## A survey of crystals that contain selenium for a chosen density

Calculations with UPET at the PET-OMat-S level are applied to 12 crystals that contain selenium, one at a time, to find a crystal whose density is 5.12 g/cm³ within 0.20 g/cm³. For all candidates the mean atomic mass is available in advance, as the following table shows.

```
candidate  structure  mean atomic mass (u)
Zr2HfSe6        Immm                 92.75
Fe3Ni3Se4         Cm                 65.95
AlAuSeS          R3m                 83.75
BaTiSe3         P3m1                 84.42
SrCo2SeC        I4mm                 59.29
MgPb2Se3       P-3m1                112.60
ZnCdSe2       P6_3mc                 83.93
Al2SeS        Pmn2_1                 41.25
Tl3AsSe3         R3m                132.14
Cd4Te3Se       P-43m                113.93
Mg2SeS          P3m1                 39.91
TaVSe4          Cmmm                 91.30
```

Among crystals that contain selenium, earlier results indicate that a higher mean atomic mass mostly goes together with a higher density, which served as a guide in selecting the next candidate. Calculated first, Mg2SeS has a density of 2.66 g/cm³. As the result falls short of the target, the search turns to a crystal with a higher mean atomic mass, namely ZnCdSe2 (83.93 u), and obtains 5.22 g/cm³. This crystal is therefore the one that was sought, and the search ended there.